The task is to find the strain along [100] under uniaxial stress at which NbWMo2 (Cmm2) has a density of 11.985 g/cm³, within 0.020 g/cm³. For this, calculations are made with PET-OMat-S in UPET. Calculations can be run only at the following settings: -3, -1.5, 0, +1.5 and +3 %.

The first run is made at 0 %, and a value of 11.831 g/cm³ is obtained. The result obtained so far is too low. This can be corrected by using the fact that stretching a crystal usually lowers its density. On that basis -1.5 % is chosen, giving 11.910 g/cm³. The next setting is found with a straight line through the last two runs, which meets the target at about -2.9 %. At -3 %, the nearest setting available, a value of 11.989 g/cm³ is obtained. The difference from the target, 11.985 g/cm³, is now within the tolerance, so the search can be ended.